Finding the biaxial strain in the (0001) plane that gives MoP (WC type) a chosen volume per atom

At which biaxial strain in the (0001) plane does the volume per atom of MoP (WC type) reach 14.428 Å³, within 0.020 Å³? Calculations with PET-MAD-S 1.6 in UPET answer this. Calculations can be run only at the settings -2.4, -1.6, -0.8 and 0 %, so the answer has to be taken from among these values.

The first run, at -0.8 %, gives 14.257 Å³.
Here the value is too low, and stretching a crystal usually gives it more volume. This points to 0 % as the next setting, which yields 14.421 Å³.
This meets the target of 14.428 Å³ within the tolerance, and no further runs are needed.